I went looking among 10 crystals of space group P1 for one with an effective electron mass of 0.45 mₑ (tolerance 0.07 mₑ), running GPAW 26.7.0 with PBEsol on one candidate after another. The crystal structures I started from were relaxed with PBE.

From earlier calculations, the band gap of each candidate is already known:

```
candidate    band gap (eV)
TiSi2GeN4O2          2.554
LaYTa2O8             2.871
CaZnCd2O4            0.656
Mg2ZnCdTe4           1.238
ScAl2Ga2N5           1.840
ScAl5WO12            2.907
Li3TaTe4O12          2.982
LiAuS2               0.324
ZrSi2SnO8            3.211
HfSiGe2N4O2          2.754
```

From what we already know about crystals of space group P1, a larger effective electron mass usually comes with a larger band gap. That guided the next pick.

For ZrSi2SnO8, my first calculation, I got 1.42 mₑ. Too high. Next I took ScAl2Ga2N5, whose band gap is smaller (1.840 eV), and got 0.40 mₑ. So this is the crystal I was looking for, and I stopped after two runs.